Looking through sheets that contain tin for a suitable band gap

There are 11 sheets that contain tin to choose from, and the one wanted has a band gap of 0.610 eV, to within 0.070 eV. Its band gap is found by calculations with PBE in Quantum ESPRESSO 7.5, done for one candidate after another.

For each candidate, the mean nearest-neighbour distance has been calculated before, and the values are given in the table below.

| candidate | mean nearest-neighbour distance (Å) |
|---|---|
| SnSb2Te4 | 3.084 |
| Ti2MoSn2Se10 | 2.581 |
| Ge3SnS4 | 2.445 |
| GeSn3Br2N2 | 2.307 |
| PtSnSeS3 | 2.456 |
| TiSn2S6 | 2.516 |
| TaSnS4 | 2.498 |
| ZrSnSe4 | 2.715 |
| Sn3PbO4 | 2.227 |
| SnTe2 | 2.975 |
| HfSnTe4 | 2.912 |

Among sheets that contain tin, the band gap has mostly been found to decrease as the mean nearest-neighbour distance becomes larger in earlier results, so this helped decide which candidate to try next.

The first candidate is ZrSnSe4, and its band gap comes out as 0.000 eV. The result lies below the target, so TiSn2S6 is tried next, as its mean nearest-neighbour distance is smaller (2.516 Å). It gives 0.595 eV. The result is within the tolerance, which means this crystal is the answer, found after two runs.